We want to find the biaxial strain in the (010) plane at which TiVSiGe (Pm) has a density of 5.810 g/cm³, to within 0.010 g/cm³, using PET-MAD-S 1.6 calculations in UPET 0.3.1. Calculations are available only at the following settings: -1.6, -0.8, 0, +0.8 and +1.6 %.

A first calculation at 0 % yields 5.756 g/cm³. The value so far is too low. Since stretching a crystal usually lowers its density, the next setting to try is −1.6 %, which gives 5.863 g/cm³. From a linear estimate based on the last two runs, the target should be reached near −0.81 %. The closest setting we can use is −0.8 %, and it yields 5.809 g/cm³. The result lies within the tolerance of the target value, so no further runs are needed.

Each run mentioned above appears in the table that follows, listed in the sequence in which it was made.

| strain (%) | density (g/cm³) |
|---|---|
| 0 | 5.756 |
| −1.6 | 5.863 |
| −0.8 | 5.809 |